**The pressure that gives CdZnS2 (P-4m2) a chosen minimum direct gap**

This search looks for the pressure that brings the minimum direct gap of CdZnS2 (P-4m2) to 1.43 eV. A deviation of up to 0.01 eV is accepted. All runs use PBEsol in the unnamed plane-wave code. Only the settings 0, 1.5, 3 and 4.5 GPa were available for the runs.

The first run, at 0 GPa, gives 1.38 eV. Since the first setting lies at one end of the range, a result that is too low leaves only one side open. The search moves to 3 GPa. This run gives 1.49 eV. The last two runs suggest, on a straight line, a setting of about 1.4 GPa. The closest available choice is 1.5 GPa, which gives 1.43 eV. The target is reached at 1.5 GPa, with 1.43 eV. In total, three runs were made.